The aim of this part of the work was to locate the strain along [0001] under uniaxial stress for which the transverse strain of LaLuIr6B4 (P6/mmm) equals 1.162 % within a tolerance of 0.100 %. The calculations were carried out with PBE in VASP 6.6.1. Since runs are possible only at -3, -1.5, +1.5 and +3 %, the answer is restricted to these values.

The search started from +1.5 %, which gives a value of -0.406 %.

It is known that a crystal that is stretched in one direction usually shrinks across it. As the current result was too low, this pointed to -3 % as the next setting, and the run there gave 1.127 %.

This is close enough to the target of 1.162 % to fall within the tolerance, which ended the search.